At which share of N replaced by C does the lattice parameter c of YSc2Al2InN6 (P1) reach 6.126 Å, within 0.010 Å? We answer this with SevenNet-l3i5 calculations in SevenNet. The choice is restricted to the settings 0, 5.56, 8.33 and 16.67 %, since runs are possible at these values only.

The first run, at 16.67 %, gives 6.268 Å. With the first run already at an end of the range and its value too high, there was just one direction left to go. Moving that way to 5.56 % gave 6.099 Å. From a linear estimate based on the last two runs, the target lies at about 7.3 %. Running at 8.33 %, the nearest available setting, yields 6.132 Å. That is within the tolerance, so the search stops here.